The question was which of these 10 crystals that contain arsenic has a volume per atom of 14.75 Å³, give or take 0.40 Å³. I ran the candidates one by one with rev-vdW-DF2 in VASP. The table lists the mean atomic mass of each candidate. These values were known beforehand.

| candidate | mean atomic mass (u) |
|---|---|
| Ga3Sb3As4P2 (Cm) | 78.01 |
| MnMoAs2Cl2 (Cm) | 61.94 |
| MnFeAsCl (Pmm2) | 55.29 |
| Al3B3AsN5 (Cm) | 21.53 |
| Ge4AsS2Cl (Pm) | 58.13 |
| VPbAsN (P3m1) | 86.77 |
| Bi4As2Se3 (P-3m1) | 135.85 |
| Ni2As3P2F3 (Cm) | 46.11 |
| Pb4As2Te2S5 (R-3m) | 107.24 |
| CuAs2O4 (P4_2/mbc) | 39.63 |

Among crystals that contain arsenic, a higher mean atomic mass mostly goes with a larger volume per atom. That guides the choice here.

The first run was for Bi4As2Se3. It gave a volume per atom of 28.16 Å³. Too high. Next was Ni2As3P2F3, with a lower mean atomic mass of 46.11 u. The result was 19.45 Å³. The result was above the target. So I went to a lower mean atomic mass and chose Al3B3AsN5 (21.53 u). That gave 12.54 Å³. From the last two results, a linear estimate suggests a mean atomic mass of about 29.39 u. So I ran CuAs2O4, whose mean atomic mass of 39.63 u is closest. That gave 14.96 Å³. This one fits, so I stopped here.